# Screening crystals of three elements for a given maximum zone-centre phonon frequency without LO shift

Among 12 crystals of three elements, I looked for one with a maximum zone-centre phonon frequency without LO shift of 174.4 cm⁻¹ (within 30.0 cm⁻¹), calculating candidates one by one with PBE in VASP.

For each candidate, the volume per atom from earlier calculations is as follows.

| candidate | volume per atom (Å³) |
|---|---|
| MgCd2Ag (Heusler) | 20.18 |
| NbMnO4 (I-4m2) | 12.35 |
| Na3TaSe4 (I-43m) | 26.59 |
| TiSi2O6 (C222) | 16.01 |
| AlCo2Mo (P4/mmm) | 12.24 |
| CdSiN2 (R3m) | 12.55 |
| RbInTe2 (I4/mcm) | 38.67 |
| PdIrGe (P4/nmm) | 16.07 |
| NiIrW2 (Pmmm) | 14.39 |
| ScIn3N4 (P-43m) | 15.72 |
| Hf2TiC3 (I4/mmm) | 11.85 |
| Hf5CN4 (I4/m) | 11.84 |

Among crystals of three elements, a larger volume per atom has generally gone together with a lower maximum zone-centre phonon frequency without LO shift in earlier results. The selection here is guided accordingly.

The calculation for PdIrGe, the first candidate, gives 270.8 cm⁻¹. The value is too high. Moving to a larger volume per atom, the next candidate was MgCd2Ag, with 20.18 Å³, and it gave 189.5 cm⁻¹. This crystal is therefore the one that was sought.